Calculations with rVV10 in the unnamed code are used to find the biaxial strain in the (0001) plane at which the minimum direct gap of BN (P6_3/mmc) comes to 3.54 eV, within 0.01 eV. The available runs cover -1, 0, +1 and +2 % and nothing in between.

Starting from 0 %, the calculation gives 3.61 eV. To see which way the value moves after a first result that is too high, we add a run at +2 % and obtain 3.45 eV.

A linear estimate based on the last two runs lands at about +0.9 %, so the next run uses +1 %, the nearest available setting. It gives 3.53 eV. With the target reached within the tolerance, no further runs are needed. In total the search took three runs.

The table below lists every run described above, in the order in which it was made.

```
strain (%)  minimum direct gap (eV)
0                              3.61
2                              3.45
1                              3.53
```